The aim is to identify, among 11 crystals of three elements, one with a Young's modulus of 104.17 GPa within 10.00 GPa, and to this end the candidates are calculated one at a time with PET-OMAD-S in UPET. As a starting point, the table below collects the formation energy of each candidate, as obtained in earlier calculations.

```
candidate  structure  formation energy (eV/atom)
Zr2SiC        Pmc2_1                       -0.58
Ti4NbN5         R-3m                       -1.81
InCuTe2         C2/m                       -0.12
Al4AsP3           Cm                       -0.53
Ti6C5N          C2/m                       -1.13
MgCd7Si4       P-43m                        0.14
Al2GaP3         P3m1                       -0.51
Cu2AgRu         P3m1                        0.29
Ga3SbP2        I-4m2                       -0.26
In2SbP3        P-6m2                        0.11
Cu2Au3Sn          P1                       -0.03
```

The choice of candidates is guided by earlier results for crystals of three elements, in which the Young's modulus is mostly lower where the formation energy is higher.

For the first candidate, MgCd7Si4, the result is 49.36 GPa.

The result is too low, so a candidate with a lower formation energy is needed, and InCuTe2, at -0.12 eV/atom, gives 65.65 GPa.

From a straight line through the last two results, the target should correspond to a formation energy of roughly -0.73 eV/atom, and the nearest remaining candidate, Zr2SiC with -0.58 eV/atom, gives 267.31 GPa.

A linear estimate from the two latest results gives a formation energy of about -0.21 eV/atom for the target, and Ga3SbP2, which at -0.26 eV/atom comes nearest among the remaining crystals, gives 90.98 GPa.

Drawing a straight line through the two most recent results places the target near a formation energy of -0.28 eV/atom, so Al2GaP3, the closest of those left at -0.51 eV/atom, is calculated next and yields 110.05 GPa.

This crystal thus meets the target of 104.17 GPa, which concludes the search.